### Finding the biaxial strain in the (111) plane that gives WS3 (ReO3 type) the wanted strain normal to the plane

Our goal here: a strain normal to the plane of 3.0 % for WS3 (ReO3 type), within 0.3 %, by choosing the right biaxial strain in the (111) plane. All runs are done with PBEsol in GPAW 26.7.0. The available settings are -2.4, -1.2, +1.2 and +2.4 %. Nothing in between can be computed.

The first run, at +1.2 %, gives -1.5 %.

It helps to remember that a crystal that is stretched in a plane usually gets thinner across it. Our value is too low, so -2.4 % is the next setting on the right side, and it gives 3.1 %.

This is within the tolerance of the target, so the search stops here.